Calculations with r2SCAN in VASP 6.6.1 are used to determine the share of W replaced by Nb at which the mean nearest-neighbour distance of WTe2 (single layer) equals 2.7456 Å, within a tolerance of 0.0030 Å. Only the settings 0, 25, 50, 75 and 100 % can be used in the calculations.

We begin at 0 % and obtain 2.7286 Å.

An extreme setting was tried first. Its result falls short of the target, which leaves settings on one side only. Next: 25 %, with 2.7378 Å.

From the last two runs, a linear estimate gives about 46 %. The next run is made at 50 %, the setting closest to it, with the result 2.7442 Å.

With this value the target of 2.7456 Å is met within the tolerance, and the search is finished.